Here is our question. At which number of layers does the ionisation energy of SnO (P4/nmm) reach 4.56 eV, within 0.06 eV? We answer it with PBEsol calculations in GPAW 26.7.0. Before these calculations, the structures were relaxed. The method used for that step was PBE+D3(BJ). Keep in mind that only a few settings are available. They are 1, 2, 3 and 4 layers.

At 4 layers, the first calculation yields 4.29 eV.

A result that is too low at the outermost setting leaves only one direction open. The subsequent run therefore used 3 layers, for which the value was 4.36 eV.

We are getting closer. To reach the target, we go further, to 2 layers. This yields 4.59 eV.

We have hit the target within the tolerance. The search is over.